# Finding the pressure that gives CuO (P4_2/mmc) a desired density

We want to find the pressure at which CuO (P4_2/mmc) has a density of 5.962 g/cm³, to within 0.020 g/cm³, using PBE calculations in GPAW. Calculations are available only at the following settings: 0, 2, 4, 6 and 8 GPa.

The first run, at 0 GPa, gives 5.829 g/cm³. The value so far is too low. Since pressure raises the density, the next setting to try is 4 GPa, which gives 5.992 g/cm³.

The target lies between the results at 0 GPa and 4 GPa, so we try 2 GPa, which lies between them. It gives 5.912 g/cm³. Neither 2 GPa nor 4 GPa gives a result within the tolerance, although the target of 5.962 g/cm³ lies between their results. Since they are neighbouring settings, there is nothing left to try. We report 4 GPa as the closest, with 5.992 g/cm³, and note that a straight line between the two results reaches the target near 3.2 GPa.

The table below lists every run described above, in the order in which it was carried out.

```
pressure (GPa)  density (g/cm³)
0                         5.829
4                         5.992
2                         5.912
```